# Which number of layers gives the target band gap for AlAgCl4 (C2/m)

I searched for the number of layers that gave AlAgCl4 (C2/m) a band gap of 3.162 eV within 0.010 eV, calculating each setting with PBE+D3(BJ) in GPAW 26.7.0. The calculations could only be run at 1, 2, 3 and 4 layers.

I started at 3 layers, which gave 2.956 eV. The result fell short of the target, and I did not yet know which way to go, so I ran 4 layers next to find out. It gave 2.915 eV.

The last step had gone the wrong way, so the next run was at 1 layer, on the other side. It gave 3.161 eV. With that run inside the tolerance, the search was complete after three runs.